The aim is to find, among 10 crystals of space group Cmc2_1, one with a band gap of 3.4 eV (tolerance 0.2 eV). Each candidate is calculated in turn with r2SCAN in the unnamed plane-wave code. The geometries come from an earlier PBE relaxation. Listed below is the mean atomic mass of each candidate, already known:

```
candidate  mean atomic mass (u)
NiRu3                        90
ScTaO4                       48
Ga3PN2                       45
Na2GeO3                      28
In3SbAsP                     95
TaVO4                        49
Na2SiO3                      20
In3Sb2As                    110
TaAlO4                       45
Al2BN3                       18
```

Earlier results for crystals of space group Cmc2_1 show that those with a higher mean atomic mass mostly have a smaller band gap, which guides the choice. Starting with NiRu3, the band gap comes out as 0.0 eV. Below the target, hence Na2GeO3 next, whose mean atomic mass of 28 u is lower. Result: 3.5 eV. That is within tolerance. This crystal is the one looked for, and the search ends.